This search looks for the share of Zn replaced by Cu that gives CaZn5 (P6/mmm) a formation energy of -0.176 eV/atom, within 0.008 eV/atom. All runs use PET-MAD-S 1.6 in UPET. The available settings are 0, 40, 60, 80 and 100 %. No others can be run.

The search starts at 40 %, which gives -0.268 eV/atom. This is too low. One run does not show which way to go, so a second run is made at 0 %. It gives -0.288 eV/atom. The last step went the wrong way. The next run is at 60 %, on the other side. It gives -0.225 eV/atom. Right direction, too short a step. Next: 80 %. Result: -0.177 eV/atom. This is within the tolerance. The search ends here.